### Selection of crystals of three elements by band gap

Which of 16 crystals of three elements has a band gap of 1.65 eV, within a tolerance of 0.10 eV? To answer this, the band gap is computed for each candidate in turn with r2SCAN0 in VASP 6.6.1. Prior to these calculations, the structures were relaxed with rev-vdW-DF2.

The following table lists the candidates together with their mean atomic mass, which is already known.

```
candidate  structure  mean atomic mass (u)
MnPS3           C2/m                  36.4
Ni3BrCl5          Cm                  48.1
NiSnCl6           R3                  48.8
GeSn3O4           Cm                  61.6
MnPTe3          C2/m                  93.7
CdSn3O4           Cm                  66.6
Pb2SeS        Pmn2_1                 131.4
MnBi2Te4        R-3m                 140.5
NiSnBr6           R3                  82.1
Co3BrCl5          Cm                  48.2
Sn3PbO4           Cm                  78.4
Ga2NCl         P-6m2                  47.2
MnPSe3          C2/m                  64.6
Ge2SeS        Pmn2_1                  64.1
AlBN2           Amm2                  16.5
NiSnI6            R3                 117.4
```

For crystals of three elements, the band gap has been found in most cases to decrease as the mean atomic mass increases, which informs the selection of the next candidate.

For NiSnBr6, the first candidate, the band gap is found to be 3.73 eV.

As the result is too high, Pb2SeS is chosen next, its mean atomic mass of 131.4 u being higher. It produces 1.67 eV.

This crystal is therefore the one sought, and the search concludes.